Screening crystals that contain manganese for a target Fermi velocity

Among 10 crystals that contain manganese, we look for one with a Fermi velocity within 0.1 ×10⁵ m/s of 6.0 ×10⁵ m/s. Calculations with WC in FLEUR are run for one candidate at a time. All crystal structures had first been relaxed with r2SCAN, and the calculations start from these.

The following table gives the known mean atomic mass for each candidate.

\begin{tabular}{lr}
\hline
candidate & mean atomic mass (u) \\
\hline
MnAu3 (Cu3Au type) & 161.5 \\
MnCo2Sn (Heusler) & 72.9 \\
MnGa2 (P4/mmm) & 64.8 \\
Mn2CoNi (P4/mmm) & 56.9 \\
Mn3Ge (Cu3Au type) & 59.4 \\
MnFe (CsCl type) & 55.4 \\
MnAg3 (Cu3Au type) & 94.6 \\
MnAl2 (P4/mmm) & 36.3 \\
MnCu3 (Cu3Au type) & 61.4 \\
MnPt3 (Cu3Au type) & 160.0 \\
\hline
\end{tabular}

For crystals that contain manganese, earlier results show that mean atomic mass and Fermi velocity mostly rise together: a higher mean atomic mass usually means a higher Fermi velocity. The choice follows from this.

The search starts with MnFe, which gives 2.9 ×10⁵ m/s. The result is below the target. We therefore turn to a crystal with a higher mean atomic mass, namely MnPt3 (160.0 u), and obtain 3.9 ×10⁵ m/s. The value falls short of the target, which points to a crystal with a higher mean atomic mass. MnAu3 has 161.5 u, and its calculation gives 6.0 ×10⁵ m/s. Its value matches the target of 6.0 ×10⁵ m/s within the tolerance, and the search stops after three runs.